A target lattice parameter c of 17.220 Å, with a tolerance of 0.030 Å, is set for Ga2In3As2P3 (Cm). The required share of As replaced by Sb is located by calculations with PBE in CP2K 2026.2. Runs are restricted to 0, 25, 50 and 100 %.

A value of 17.508 Å results from the initial run at 50 %. The value lies above the target. To establish the direction, a further run is made at 25 %, which gives 17.355 Å. A straight-line estimate through the last two points gives about 3 %. The nearest available setting is 0 %, and it yields 17.225 Å. The tolerance is met, and the search is concluded after three runs.